Band gap of Ba2LaNbO6 (C2/m) as a function of biaxial strain in the (001) plane

For Ba2LaNbO6 (C2/m), the biaxial strain in the (001) plane is varied until the band gap is within 0.007 eV of 3.072 eV. The runs use PBEsol in VASP. Only the following settings can be computed: -3.6, -2.4, -1.2 and 0 %.

The first run, at 0 %, gives 3.117 eV.
The first run used the setting at one end of the range. Its value was too high. Only settings on one side are left, so -1.2 % is next. It gives 3.075 eV.
The run at -1.2 % gives 3.075 eV, which meets the target of 3.072 eV after two runs.